Target: a minimum direct gap of 2.69 eV, within 0.20 eV. Candidates: 9 crystals with the zinc-blende structure. Each is calculated in turn with r2SCAN, using the unnamed plane-wave code.

The shortest interatomic distance of each candidate is known from earlier calculations and listed below.

```
candidate  shortest distance (Å)
InSb                        2.84
BeSe                        2.23
CdTe                        2.84
AlAs                        2.46
BeTe                        2.45
BeS                         2.11
CaO                         2.26
AlSb                        2.67
GaSb                        2.66
```

Guide: among crystals with the zinc-blende structure, earlier results link a larger shortest interatomic distance with a smaller minimum direct gap in most cases.

1. BeTe is calculated first and gives 4.04 eV.
2. The result is above the target. A larger shortest interatomic distance is needed, so GaSb (2.66 Å) comes next and gives 0.41 eV.
3. Linear estimate from the last two results: shortest interatomic distance about 2.53 Å. The nearest remaining candidate, AlAs at 2.46 Å, gives 2.63 eV.

The search is over: this is the crystal sought. Total: three runs.